## Search among crystals that contain arsenic for a target density

Candidates: 11 crystals that contain arsenic. Target: a density of 4.67 g/cm³, within 0.30 g/cm³. Method r2SCAN, code GPAW 26.7.0, one candidate per run. Known values of mean atomic mass for the candidates:

| candidate | structure | mean atomic mass (u) |
|---|---|---|
| In4SbAs3 | Amm2 | 100.7 |
| Ru4AsP | P4mm | 85.0 |
| NaAs3 | R-3m | 61.9 |
| Sc2AsPO8 | I-4m2 | 27.0 |
| Ga2SbAs | P-4m2 | 84.0 |
| Hf3Cu4As2 | P-62m | 104.4 |
| AlGaSbAs | R3m | 73.3 |
| AlInBAs3 | Cm | 62.9 |
| TaCd2SbAs4 | Pmm2 | 103.4 |
| B3AsO6 | C2 | 20.3 |
| TaNbAsP | Cm | 94.9 |

Earlier results for crystals that contain arsenic show that those with a higher mean atomic mass mostly have a higher density. This guides the choice. The search starts with Hf3Cu4As2, which gives 11.23 g/cm³. Too high. The next choice is Sc2AsPO8, whose mean atomic mass is lower at 27.0 u. It yields 4.04 g/cm³. Since the value is below the target, a candidate with a higher mean atomic mass follows: AlInBAs3, at 62.9 u. Result: 4.96 g/cm³. This crystal meets the criterion, so no further candidates are checked.